We look for the biaxial strain in the (001) plane that brings the volume per atom of AlSb (zinc blende) to 29.44 Å³, allowing a deviation of 0.06 Å³. Each run uses PBE in VASP 6.6.1. Runs are possible at -3.6, -2.4, -1.2 and 0 % and at no other setting.

At 0 %, the first calculation gives 30.25 Å³. The value so far is too high. Since stretching a crystal usually gives it more volume, the next setting to try is −1.2 %, which gives 29.86 Å³.

A straight line through the last two runs reaches the target at about −2.5 %. The nearest available setting is −2.4 %, which gives 29.46 Å³. No more runs are needed, since this result is within the tolerance of the target.